### Setting the density of Cr2CuAgSe4 (Cm) through the biaxial strain in the (001) plane

The biaxial strain in the (001) plane is sought at which the density of Cr2CuAgSe4 (Cm) reaches 6.50 g/cm³, within 0.01 g/cm³. This is answered by calculations with LDA in VASP. Only the settings 0, +1, +2 and +3 % are available for runs.

First, +3 % is tried. It gives 6.40 g/cm³. +2 % is chosen next. The reason is that the current value is too low and stretching a crystal usually lowers its density. The run at +2 % gives 6.45 g/cm³.

A straight line through the last two runs reaches the target at about +1.0 %. The nearest available setting is +1 %. It gives 6.50 g/cm³. With this, the tolerance is met after three runs. No further runs are made.